At which biaxial strain in the (100) plane does the volume per atom of NbP (Pnma) reach 16.509 Å³, within 0.030 Å³? PBEsol calculations in VASP 6.6.1 answer this. Only 0, +1.2, +2.4 and +3.6 % are available as settings for the runs.

A first run at 0 % returns 15.841 Å³. The current result is too low. We use the fact that stretching a crystal usually gives it more volume and choose +2.4 % as the next setting. This run gives 16.263 Å³. A linear estimate puts the target at about +3.8 %. The closest available setting is +3.6 %, which yields 16.503 Å³. With this run the target 16.509 Å³ is met within the tolerance. The search is complete after three runs.